Suppose a change in volume per atom of 1.913 % is required, within 0.100 %. Which of 12 point defects in crystals that contain sulfur provides it? We calculate candidates one at a time, using VASP with PBE+D3(BJ).

Before starting, we collect the distance to the site's neighbours of each candidate from earlier calculations in a table.

```
candidate,crystal structure,defect,mean distance to neighbours (Å)
PtSnS4,P3m1,"Bi-doped, cell of 36 atoms",2.707
TaWSe2S2,P3m1,"Y-doped, cell of 36 atoms",2.719
Mo4Se7S,P3m1,25% Nb,2.572
ZrNbMo2S8,P3m1,"Sb-doped, cell of 36 atoms",2.641
Mo2TeSe2S,P3m1,25% Sb,2.952
ZrHfSeS3,Pm,"Cl-doped, cell of 24 atoms",2.689
Mo4Se3S5,P3m1,"Bi-doped, cell of 36 atoms",2.753
HfSnS4,P3m1,2.78% P,2.568
Al4Se3S,P3m1,6.25% Sn,2.648
SnSeS,Cm,"P-doped, cell of 24 atoms",2.608
Al4TeSeS2,P3m1,"Cl-doped, cell of 32 atoms",2.628
PtSnSe2S2,P3m1,16.7% Bi,2.772
```

Since earlier results for point defects in crystals that contain sulfur show that a larger distance to the site's neighbours mostly comes with a larger change in volume per atom, the distance to the site's neighbours serves as a guide.

We begin with HfSnS4 with 2.78% P and obtain -0.454 %.

To bring the value up, the next candidate has a larger distance to the site's neighbours: Cl-doped ZrHfSeS3 (2.689 Å). It returns -0.011 %.

Too low, then. Next is PtSnSe2S2 with 16.7% Bi, whose distance to the site's neighbours of 2.772 Å is larger, and it yields 1.888 %.

That result matches the target of 1.913 %, and the search stops after three runs.